**C (diamond): setting the bulk modulus by pressure**

Calculations with PBEsol, run in VASP, are used to find the pressure at which C (diamond) has a bulk modulus of 465 GPa to within 2 GPa. Calculations are restricted to 0, 4, 8 and 12 GPa, with no values in between.

First run: 451 GPa at 0 GPa. An extreme setting was tried first and gave too low a value. The remaining options all lie on one side, so 4 GPa comes next: 465 GPa. The result is close enough to the target, and no further runs are needed.